### Searching crystals of space group P-3m1 for a target longitudinal speed of sound

Task: among 11 crystals of space group P-3m1, find one whose longitudinal speed of sound is 4.970 km/s, within 0.200 km/s. Candidates are computed one after another. We use r2SCAN in the unnamed plane-wave code. Earlier calculations give the mean nearest-neighbour distance of each candidate. The table lists these values.

| candidate | mean nearest-neighbour distance (Å) |
|---|---|
| Sc2InN3 | 2.26 |
| ScAlCu2O4 | 1.88 |
| ScGaCu2O4 | 1.89 |
| SrCa2F6 | 2.36 |
| Hf2TaC3 | 2.27 |
| ZrHf2CN2 | 2.29 |
| ZrTiC2 | 2.26 |
| AgAuSn2 | 2.82 |
| ScInCu2O4 | 1.90 |
| AlIn2Sb3 | 2.94 |
| Sc3CoCu2 | 2.71 |

For crystals of space group P-3m1, mean nearest-neighbour distances and longitudinal speeds of sound mostly move in opposite directions in earlier results. So a larger mean nearest-neighbour distance points to a lower longitudinal speed of sound. The choice follows this rule.

We start with ScAlCu2O4. The result is 7.111 km/s. The value is too high. We choose ZrHf2CN2, whose mean nearest-neighbour distance is larger, at 2.29 Å. It returns 6.734 km/s. The result lies above the target. So we move to a larger mean nearest-neighbour distance. AgAuSn2, with 2.82 Å, gives 3.200 km/s. The result lies below the target. So we move to a smaller mean nearest-neighbour distance. SrCa2F6, with 2.36 Å, gives 6.120 km/s. This is too high. So a crystal with a larger mean nearest-neighbour distance comes next. That is Sc3CoCu2, with a mean nearest-neighbour distance of 2.71 Å. It gives 5.484 km/s. The search ends without a match. The results so far and the search rule place the wanted crystal at a mean nearest-neighbour distance between 2.71 Å and 2.82 Å. None of the untried candidates lies in that range. The closest result is that of Sc3CoCu2, at 5.484 km/s.